We want to find the strain along [111] under uniaxial stress at which AlAs (zinc blende) has a mean nearest-neighbour distance of 2.4061 Å, give or take 0.0010 Å. The runs use GFN1-xTB in tblite 0.8.0. We can run the calculation at -3, -2, -1 and 0 %, and at no other setting.

The first run, at -3 %, gives 2.3885 Å.

The result so far is too low, and stretching a crystal usually moves its atoms apart. On that basis the search continues with -1 %, which returns 2.4058 Å. That is close enough to the target of 2.4061 Å, and the search stops after two runs.